The volume per atom of RbHO (Cmcm) is to be brought to 18.22 Å³, within 0.06 Å³, by choosing the biaxial strain in the (001) plane. The calculations use VASP with PBE. Calculations can be done at -2, -1, 0, +1 and +2 % and at no other setting.

The first run, at 0 %, gives 18.47 Å³. It is known that stretching a crystal usually gives it more volume. With the current value too high, the search continues at −2 %, which yields 17.92 Å³. By a linear estimate from the last two runs, the target lies at about −0.9 %. The next run is at −1 %, the nearest available setting, and gives 18.20 Å³. The result lies close enough to 18.22 Å³, so the search stops after three runs.